The task is to find which of 9 crystals of space group Pm-3m that contain nitrogen has a density of 6.2 g/cm³, within 0.2 g/cm³. The density is calculated for one candidate at a time, with TPSS in VASP. For all candidates, the mean atomic mass is known in advance. The values follow.

```
candidate  mean atomic mass (u)
Sc4CN3                       29
Hf4CN3                       96
HfIn3N4                      72
Ti4CN3                       31
InNi3N                       61
V4CN3                        32
In4CN3                       64
La3InN                      109
Zr4CN3                       52
```

Among crystals of space group Pm-3m that contain nitrogen, a higher mean atomic mass mostly goes with a higher density. Earlier results show this. The choice of candidate follows from it. The search starts with Sc4CN3. The result is 4.1 g/cm³. This lies below the target. The search moves to a higher mean atomic mass. The candidate is Zr4CN3 (52 u), and it gives 7.1 g/cm³. That is too high. The next candidate has a lower mean atomic mass. It is V4CN3, with a mean atomic mass of 32 u. It gives 6.1 g/cm³. That is the crystal looked for. No further candidates are needed.